## Which of the crystals of space group C2/m that contain chlorine has the wanted minimum direct gap

Among 11 crystals of space group C2/m that contain chlorine, one with a minimum direct gap of 5.407 eV is sought, within 0.200 eV. The minimum direct gap comes from r2SCAN+rVV10 runs in VASP, one candidate after the other. The structures used here are PBE+D3(BJ) relaxations. Known mean atomic mass of the candidates:

| candidate | mean atomic mass (u) |
|---|---|
| InAuCl4 | 75.6 |
| Mg2BrCl3 | 39.1 |
| LiGaCl4 | 36.4 |
| Mg2ZnCl6 | 36.3 |
| Cd3Bi2S2Cl8 | 73.5 |
| MgCdCl4 | 46.4 |
| Ti2Cd2P3Cl3 | 52.0 |
| Hg3Bi2S2Cl8 | 91.2 |
| Zn3Bi2S2Cl8 | 64.1 |
| YCl3 | 48.8 |
| AlAuCl4 | 61.0 |

The choice is guided by earlier results for crystals of space group C2/m that contain chlorine: where the mean atomic mass is higher, the minimum direct gap is mostly smaller. For AlAuCl4, the first candidate, the minimum direct gap comes out as 2.199 eV. Too low. Next comes Mg2ZnCl6, with a lower mean atomic mass of 36.3 u. Result: 5.465 eV. That matches 5.407 eV within the tolerance. The search stops after two runs.